The task is to find, among 11 films that contain magnesium, one with an ionisation energy of 6.11 eV, to within 0.03 eV. Each candidate is calculated separately with PBE in the unnamed code. Values of the band gap for all candidates, known from earlier calculations, are given here.

| candidate | crystal structure | film | band gap (eV) |
|---|---|---|---|
| Mg2Zn8Te5S5(11-20) | – | 8 Å, Te at the surface | 2.282 |
| MgZn3O4(11-20) | P3m1 | 4.9 Å | 1.871 |
| ScAlMgO4(11-20) | R3m | 6.5 Å | 3.637 |
| Mg2SnO4(100) | Pbam | 13.0 Å | 1.703 |
| MgZnCd2S2O2(110) | Amm2 | 3.5 Å | 2.320 |
| MgGeP2(010) | Pna2_1 | 12.2 Å | 1.409 |
| MgZn3Cd2O6(100) | C2 | 15.2 Å | 0.861 |
| MgZnSe2(11-20) | R3m | 4.1 Å | 2.727 |
| Mg2Zn8Se5S5(11-20) | – | 8 Å, Se at the surface | 2.435 |
| MgSiP2(110) | I-42d | 8.1 Å | 1.095 |
| MgHgTeSe(11-20) | R3m | 6.7 Å | 1.381 |

Within films that contain magnesium, the ionisation energy has mostly been higher where the band gap is larger, according to earlier results. This rule, limited to films that contain magnesium, steers the choice of candidates.

1. For MgHgTeSe(11-20), the first candidate, the calculated ionisation energy is 5.37 eV.
2. Because this is too low, we try MgZnSe2(11-20), which has a larger band gap (2.727 eV), and obtain 6.11 eV.

The search ends with this crystal, after two runs.